# Finding the biaxial strain in the (0001) plane that gives Mo2SeS3 (P3m1) a chosen volume per atom

At which biaxial strain in the (0001) plane does the volume per atom of Mo2SeS3 (P3m1) reach 18.95 Å³, within 0.03 Å³? We answer this with calculations using rev-vdW-DF2 in VASP. The available settings are -0.8, 0, +0.8 and +1.6 %. Values between them cannot be run.

Run 1 is at 0 % and gives 18.46 Å³. The next run uses +0.8 % and gives 18.70 Å³. This choice follows from two facts: the value so far is too low, and stretching a crystal usually gives it more volume.

A straight line through the last two runs reaches the target at about +1.63 %. The nearest available setting is +1.6 %, and it gives 18.93 Å³. The result meets the target of 18.95 Å³ within the tolerance. The search stops here.